Problem: at which strain along [010] under uniaxial stress does the minimum direct gap of WMoO6 (Amm2) reach 1.438 eV, within 0.010 eV? We answer this with calculations using PBE in VASP. The allowed settings are -1.5, 0, +1.5 and +3 %, and no others.

Step 1: run at 0 %. The value is 1.503 eV. The value exceeds the target. We do not yet know the direction of change, so a second run is made at +1.5 %. The result is 1.581 eV. A straight line through the last two runs reaches the target at about -1.2 %. The nearest available setting is -1.5 %. It gives 1.438 eV. This is within the tolerance. The search ends here.